This search looks among 8 crystals of four elements for an effective electron mass of 0.24 mₑ within 0.01 mₑ. Candidates are taken one by one, and each is calculated with PBEsol in SIESTA 5.4.2. The structures were not relaxed with the method used for these calculations. They come from an earlier relaxation with LDA.

Earlier calculations provide the band gap of all candidates, listed here.

```
candidate   structure  band gap (eV)
Lu2GaInO6       P-3m1          1.218
Sc2GaInO6       P-3m1          2.280
HfSiSnO6           P2          3.581
Na2Cu2TeSe       P4mm          0.379
LaYAl2O6        P-3m1          3.561
ScZnInO4          R3m          1.986
HfGeSn2O8        Cmm2          1.842
ScGa2PO7           Cm          4.039
```

Earlier results for crystals of four elements show that those with a larger band gap mostly have a larger effective electron mass, and we use this to guide the choice. The search begins with LaYAl2O6, for which the effective electron mass is 0.41 mₑ. The value is too high. Sc2GaInO6, whose band gap is smaller at 2.280 eV, comes next and gives 0.29 mₑ. We next take HfGeSn2O8, whose band gap of 1.842 eV is closest to the linear estimate of 1.746 eV from the last two results. It gives 0.28 mₑ. The result lies above the target, so we pick Lu2GaInO6, whose band gap of 1.218 eV is smaller. Its result is 0.24 mₑ. That is within the tolerance, so the search ends with this crystal.